Value of the biaxial strain in the (001) plane for a chosen volume per atom in LaScTa2O8 (Cm)

The task is to find the biaxial strain in the (001) plane at which LaScTa2O8 (Cm) has a volume per atom of 13.776 Å³, within 0.030 Å³, using MACE-MPA-0+D3(BJ) in MACE 0.3.16. Calculations are available only at the following settings: -1.5, -0.75, 0, +0.75 and +1.5 %.

The search begins at 0 %, with a result of 13.476 Å³. The result is too low, and because stretching a crystal usually gives it more volume, the next setting is +0.75 %. It yields 13.619 Å³. A linear estimate from the last two runs points to about +1.57 %. The closest setting available is +1.5 %, which gives 13.768 Å³. The result meets the target of 13.776 Å³ within the tolerance, so no further run is needed. The search took three runs.

All runs, in the order performed, are collected in the table below.

```json
[
  {"strain (%)": 0, "volume per atom (Å³)": 13.476},
  {"strain (%)": 0.75, "volume per atom (Å³)": 13.619},
  {"strain (%)": 1.5, "volume per atom (Å³)": 13.768}
]
```